Calculations at the LDA level in CP2K 2026.2 were used to locate the strain along [1-100] under uniaxial stress at which Ga3InP4 (R3m) attains a uniaxial stress of 3.09 GPa, to within 0.30 GPa. Runs can be carried out only at -2.4, -1.2, +1.2 and +2.4 %, with no intermediate settings.

Starting at +1.2 %, we obtain 1.52 GPa.

It is known that more stretching needs more tensile stress. As the value reached so far is too low, the search moves to the side this points to, where +2.4 % gives 2.99 GPa.

After two runs, the setting +2.4 % yields 2.99 GPa, which satisfies the target of 3.09 GPa.